We want to find the pressure that brings the change in volume per atom of Zn2CdHgS4 (P3m1) to -6.196 %, with a tolerance of 0.300 %, using Stillinger-Weber calculations in LAMMPS. The setting cannot be varied freely here, because results can be obtained at 2, 4, 6 and 8 GPa and at no other values.

At 8 GPa, the starting point, the result is -8.358 %. The first run sat at the very edge of the available settings, and its value came out too low. That leaves only one direction in which to move, so the next run uses 6 GPa. The result is -6.347 %. That is close enough to -6.196 % to meet the tolerance, and the search is therefore finished.